The task is to find, among 8 point defects in crystals that contain iodine, a crystal with a change in volume per atom of -1.093 %, give or take 0.090 %. We compute the candidates one by one with rVV10 in the unnamed plane-wave code. Here is the distance to the site's neighbours of each candidate, taken from earlier calculations.

| candidate | crystal structure | defect | mean distance to neighbours (Å) |
|---|---|---|---|
| Ga2SnI6 | R3 | Pb-doped, cell of 36 atoms | 3.300 |
| TlI | Cmcm | Te-doped, cell of 24 atoms | 3.441 |
| PbI2 | P3m1 | Te-doped, cell of 36 atoms | 3.164 |
| Pb3I5Br | P3m1 | Te-doped, cell of 36 atoms | 3.158 |
| BiI | C2/m | S-doped, cell of 24 atoms | 2.655 |
| ZrI2Cl2 | P2/c | S-doped, cell of 30 atoms | 2.461 |
| GeSnI2Br2 | P2/m | Ga-doped, cell of 24 atoms | 3.002 |
| Ge3I5Br | P3m1 | 8.33% In | 3.152 |

In point defects in crystals that contain iodine, a larger change in volume per atom mostly goes with a larger distance to the site's neighbours, according to earlier results. This guides the search.

First candidate: Te-doped PbI2, with -0.801 %. Since the result is too high, the next candidate has a smaller distance to the site's neighbours: Ge3I5Br with 8.33% In, at 3.152 Å, giving 0.681 %. Ge3I5Br with 8.33% In does not follow the rule of thumb and lands further off. The distance to the site's neighbours is not the whole story. We go on. Since the result is too high, the next candidate has a smaller distance to the site's neighbours: S-doped ZrI2Cl2, at 2.461 Å, giving -1.046 %. This crystal is the one we were looking for.